# Finding the strain along [001] under uniaxial stress that gives ZrSi2Ge4SnO16 (Cm) the wanted band gap

Here's the question: at which strain along [001] under uniaxial stress does the band gap of ZrSi2Ge4SnO16 (Cm) reach 2.19 eV, to within 0.01 eV? We answer it with PBEsol calculations in VASP. The runs available to us cover -2.4, -1.6, -0.8 and 0 %, and nothing in between.

At 0 %, the first calculation comes out at 2.06 eV. Because the first run used an extreme setting and undershot, every remaining candidate lies on the same side. Next up is −1.6 %, and it comes out at 2.14 eV. A straight line through the last two runs hits the target at about −2.60 %. The nearest available setting is −2.4 %, and there we get 2.19 eV. So we are within the tolerance of the target and can stop here.

Here are all the runs from above, listed in the order they were done.

| strain (%) | band gap (eV) |
|---|---|
| 0 | 2.06 |
| −1.6 | 2.14 |
| −2.4 | 2.19 |